Among 9 crystals of three elements, a crystal with a maximum zone-centre phonon frequency without LO shift of 181 cm⁻¹ (tolerance 20 cm⁻¹) was sought. Each candidate was calculated in turn with PET-OMAD-S in UPET.

Values of mean nearest-neighbour distance for all candidates, taken from previous calculations, were as follows.

```
candidate	structure	mean nearest-neighbour distance (Å)
ZnSiSb2	P3m1	2.5792
Ga3InAs4	P-4m2	2.4823
Ti3VSi4	Pmmm	2.5564
Al4CuPt	R-3m	2.4980
Sc3In2N5	R-3m	2.2609
Sc2GeTe4	I-4m2	2.8817
NbMo3N4	C2/m	2.1473
W3MoO12	P4	1.8241
AgInTe2	R-3m	2.9469
```

The choice was guided by earlier results for crystals of three elements, among which a larger mean nearest-neighbour distance mostly went with a lower maximum zone-centre phonon frequency without LO shift.

The initial candidate, ZnSiSb2, yielded a maximum zone-centre phonon frequency without LO shift of 355 cm⁻¹. Since the value exceeded the target, Sc2GeTe4 was chosen for its larger mean nearest-neighbour distance of 2.8817 Å. The result was 216 cm⁻¹. With the result too high, the search moved to a larger mean nearest-neighbour distance: AgInTe2 (2.9469 Å), which gave 124 cm⁻¹. The search ended without a match. Based on the results so far and the rule that guided the search, the wanted crystal was expected to have a mean nearest-neighbour distance between 2.8817 Å and 2.9469 Å, but none of the untried candidates fell in that range. The closest result was that of Sc2GeTe4, at 216 cm⁻¹.